### Finding the biaxial strain in the (110) plane at which BaCaTi2O6 (P4/mmm) reaches a set strain normal to the plane

The aim is the biaxial strain in the (110) plane at which the strain normal to the plane of BaCaTi2O6 (P4/mmm) comes to 0.7 %, within 0.1 %. The runs use rigid-ion Morse in LAMMPS 22 Jul 2025. Calculations are available only at -2.4, -1.2, +1.2 and +2.4 %.

At +2.4 %, the first run yields -1.3 %. The current value is too low, and a crystal that is stretched in a plane usually gets thinner across it. This points to +1.2 % as the next setting. It gives -0.7 %. By a linear estimate the target lies at about -1.6 %. The run at -1.2 %, the nearest setting, gives 0.7 %. This is within the tolerance, so the search ends.